This report follows a search among 11 crystals that contain aluminium. The target is a minimum direct gap of 3.34 eV within 0.10 eV, and we calculate each candidate with vdW-DF in SIESTA 5.4.2.

Earlier calculations provide the mean nearest-neighbour distance of each candidate, listed below.

| candidate | structure | mean nearest-neighbour distance (Å) |
|---|---|---|
| AlB5N6 | Amm2 | 1.490 |
| Al2O3 | R-3 | 1.871 |
| Al4C3 | R-3m | 1.991 |
| LaAlO3 | cubic perovskite | 2.085 |
| Sc3AlGaN5 | Cm | 2.165 |
| ScAl3O6 | R3 | 1.912 |
| Al3InO6 | R3 | 1.927 |
| ScAlGa2N4 | R3m | 2.154 |
| AlB3N4 | P-43m | 1.659 |
| Al3GaO6 | R3 | 1.900 |
| Al2O3 | C2/m | 1.814 |

For crystals that contain aluminium, earlier results show that the minimum direct gap mostly falls as the mean nearest-neighbour distance rises, with a larger mean nearest-neighbour distance giving a smaller minimum direct gap. This steers the search. We start with Sc3AlGaN5, which gives 1.61 eV. To bring the value up, we take Al3GaO6, a crystal with a smaller mean nearest-neighbour distance of 1.900 Å. The result is 4.35 eV. By linear estimate from the last two results, the target lies near a mean nearest-neighbour distance of 1.998 Å. The closest remaining candidate, Al4C3 at 1.991 Å, gives 2.22 eV. The linear estimate through the last two points is a mean nearest-neighbour distance of 1.943 Å. The nearest candidate still open is Al3InO6, with 1.927 Å. The result is 3.37 eV. With this result the crystal matches 3.34 eV, and the search stops after four runs.